Task: find the biaxial strain in the (100) plane at which CsAuI3 (I4/mmm) has a minimum direct gap of 0.94 eV (tolerance 0.01 eV). Calculations are run with r2SCAN in VASP. Prior to these calculations, all structures had been relaxed with PBE. The available settings are limited to -2.4, -1.2, 0, +1.2 and +2.4 %.

At 0 %, 0.89 eV is obtained. Result too low. A second setting, -1.2 %, is tested to fix the direction. It gives 0.85 eV. A straight line through the last two runs reaches the target at about +1.5 %. The nearest available setting, +1.2 %, gives 0.91 eV. The linear estimate is about +2.4 %. Nearest setting: +2.4 %. Result: 0.94 eV. The result lies within the tolerance of the target, so the search was ended after four runs.

The runs are summarised in the following table, in order of execution.

| strain (%) | minimum direct gap (eV) |
|---|---|
| 0 | 0.89 |
| -1.2 | 0.85 |
| 1.2 | 0.91 |
| 2.4 | 0.94 |